## The mean nearest-neighbour distance of crystals of space group P3m1 that contain nitrogen: a screening study

To identify which of 13 crystals of space group P3m1 that contain nitrogen has a mean nearest-neighbour distance of 1.93 Å, within 0.02 Å, candidates are calculated singly with MACE-MPA-0 in MACE. Known values of mean atomic mass for all candidates are given below.

| candidate | mean atomic mass (u) |
|---|---|
| HfWN | 125.4 |
| B6As3P2N | 30.5 |
| HfTiSnN3 | 64.5 |
| ZrTaCN | 74.5 |
| Cr4Mo4CN7 | 43.9 |
| Ga3SbN2 | 59.8 |
| Al6Sb2P3N | 42.7 |
| AlGa4InN6 | 42.1 |
| B2PN | 16.7 |
| GaIn2BN4 | 45.8 |
| Ta2VCN2 | 75.5 |
| AlIn3As2N2 | 68.7 |
| ZrTiWN3 | 60.8 |

In earlier results for crystals of space group P3m1 that contain nitrogen, the mean nearest-neighbour distance is mostly larger when the mean atomic mass is higher. This relation is used to select the next candidate.

For AlGa4InN6, the first candidate, the mean nearest-neighbour distance comes out as 1.96 Å. The result is too high. The next candidate, B6As3P2N, has a lower mean atomic mass (30.5 u) and gives 1.93 Å. This lies inside the tolerance, which identifies this crystal as the one sought.